**Finding a crystal of chosen formation energy among crystals that contain zinc**

Target: a formation energy of -0.494 eV/atom, within 0.080 eV/atom, among 10 crystals that contain zinc. Each candidate is calculated in turn using MACE-MPA-0 in MACE.

The table sets out the volume per atom of every candidate, as known from earlier calculations.

| candidate | structure | volume per atom (Å³) |
|---|---|---|
| Mn2ZnCdTe4 | Pm | 33.1 |
| ZrZnSi | P-62m | 16.8 |
| Zn3Te2Se | P-3m1 | 22.3 |
| MgZnCdO3 | Imm2 | 13.7 |
| ZnAu2Sn2Pb | R3m | 25.2 |
| MgZn7O8 | Pm | 12.4 |
| MgZn4O5 | Cm | 12.4 |
| ZnSiO3 | Imm2 | 9.2 |
| CaZnO2 | P3m1 | 15.2 |
| MgZn4CuO6 | P3m1 | 12.3 |

In crystals that contain zinc, as earlier results show, a higher formation energy mostly accompanies a larger volume per atom. The search uses this as a guide. A first calculation, for Mn2ZnCdTe4, gives -0.313 eV/atom. Above target. Next is ZnAu2Sn2Pb, whose volume per atom is smaller, at 25.2 Å³. It returns -0.122 eV/atom. Against the rule of thumb, ZnAu2Sn2Pb lands further from the target. The volume per atom alone does not decide the outcome, and the search goes on. As the value is above the target, Zn3Te2Se is chosen next for its smaller volume per atom of 22.3 Å³. It yields -0.271 eV/atom. By a linear estimate, the target corresponds to a volume per atom of about 18.0 Å³. Of the remaining candidates, ZrZnSi is closest at 16.8 Å³. Its result is -0.524 eV/atom. Close enough to -0.494 eV/atom, so this crystal is the one looked for.